Among 10 crystals that contain barium, we search for one whose maximum zone-centre phonon frequency without LO shift equals 515 cm⁻¹ to within 20 cm⁻¹. Each candidate is calculated in turn with PBE in Quantum ESPRESSO. As a starting point, the following table gives the mean nearest-neighbour distance of each candidate, taken from earlier calculations.

```
candidate  structure  mean nearest-neighbour distance (Å)
Ba2TiSnO6      Fm-3m                                2.187
Ba2MgWO6       Fm-3m                                2.159
BaCd2SeC        P3m1                                2.600
Ba2HfO4       I4/mmm                                2.257
BaSrTi2O6       P4mm                                2.078
Ba2YTaO6       Fm-3m                                2.231
Ba2YNbO6       Fm-3m                                2.234
BaTi2PbO6       I4mm                                2.021
Ba3CaBr8       Pm-3m                                3.228
BaSnSO6        F-43m                                1.878
```

Earlier results give a useful pointer here: among crystals that contain barium, those with a larger mean nearest-neighbour distance tend, in most cases, to have a lower maximum zone-centre phonon frequency without LO shift.

For Ba2YTaO6, the first candidate, the calculated maximum zone-centre phonon frequency without LO shift is 787 cm⁻¹. As the value is too high, the next candidate should have a larger mean nearest-neighbour distance. For Ba2HfO4, with 2.257 Å, the calculation gives 523 cm⁻¹. Since this result falls within the tolerance, this is the crystal that was sought, found after two runs.